Searching crystals that contain tin for a target mean nearest-neighbour distance

Which of 9 crystals that contain tin has a mean nearest-neighbour distance of 2.63 Å, within 0.03 Å? We calculate the mean nearest-neighbour distance with MACE-MPA-0 in MACE, one candidate after another. We start from the known mean atomic mass of the candidates, listed below.

| candidate | structure | mean atomic mass (u) |
|---|---|---|
| Ag2AuSn | F-43m | 132.9 |
| Ti3Sn | Cu3Au type | 65.6 |
| Cd2Sn3O8 | C2/m | 54.5 |
| Ca2SnPbO6 | P4/mmm | 50.2 |
| AuSn8Sb | C222 | 126.8 |
| SiSnSe4 | P2_1/c | 77.1 |
| Ni2RuSn | Heusler | 84.3 |
| SnPbBi2O6 | Pmm2 | 84.0 |
| FeCoSn2 | P2/m | 88.0 |

Earlier results for crystals that contain tin show that those with a higher mean atomic mass mostly have a larger mean nearest-neighbour distance. This guides the choice of candidates.

The first candidate is SiSnSe4, and its mean nearest-neighbour distance comes out as 2.51 Å.

The value falls short of the target, so we move to Ni2RuSn, whose mean atomic mass of 84.3 u is higher. It gives 2.62 Å.

With this value within the tolerance, the search has found its crystal after two runs.